We searched for the pressure that brings the mean nearest-neighbour distance of Sn6As3P (R-3m) to 2.79 Å within 0.01 Å, using PBEsol in the unnamed code. We can run at 0, 0.5, 1 and 2 GPa and at no other setting.

First result: 2.83 Å, at 0 GPa.

The value so far is too high. Since pressure usually brings the atoms closer together, the next setting is 0.5 GPa, which gives 2.82 Å.

A linear estimate from the last two runs puts the target at about 2.00 GPa, so we run the closest setting, 2 GPa, and get 2.79 Å.

That is within tolerance, so no further run is needed. The search took three runs.

The runs described above, in sequence:

```
pressure (GPa),mean nearest-neighbour distance (Å)
0,2.83
0.5,2.82
2,2.79
```